Calculations with PBE0@PBE in GPAW are used to find the strain along [1-100] under uniaxial stress at which W2TeS3 (P3m1) has a minimum direct gap of 2.23 eV. A deviation of up to 0.01 eV is accepted. The structures come from an earlier relaxation with rev-vdW-DF2. Only -1, -0.5, 0, +0.5 and +1 % are possible as settings for the runs.

The first setting is 0 %, and it gives 2.30 eV. Too high so far. To learn the direction, a second run is made at +1 %, giving 2.23 eV. That lies within the tolerance around the target of 2.23 eV. The search stops here.